Target: minimum direct gap of 1.82 eV ± 0.06 eV among 9 crystals that contain nitrogen. Candidates are calculated one by one with PBEsol in VASP 6.6.1.

The table lists the mean nearest-neighbour distance of each candidate, taken from earlier calculations.

```
candidate	structure	mean nearest-neighbour distance (Å)
Y7GaN8	P-6m2	2.26
Sc4N3F3	C2	2.07
Ba2BrN	R-3m	2.95
Zr3Si3N8	P-6	1.83
LiZnN	half-Heusler	2.10
BaSrHN	Cm	2.61
Sr3AsN	Pm-3m	2.74
ScInC3N6	Cm	1.40
LaZrNO2	I2_12_12_1	2.18
```

The choice of candidates follows a trend seen earlier for crystals that contain nitrogen. Those with a larger mean nearest-neighbour distance mostly have a smaller minimum direct gap.

Starting with LiZnN: 0.68 eV. Too low. ScInC3N6, whose mean nearest-neighbour distance is 1.40 Å, is smaller in mean nearest-neighbour distance and gives 1.85 eV. This crystal is the one that was looked for, and the search ends.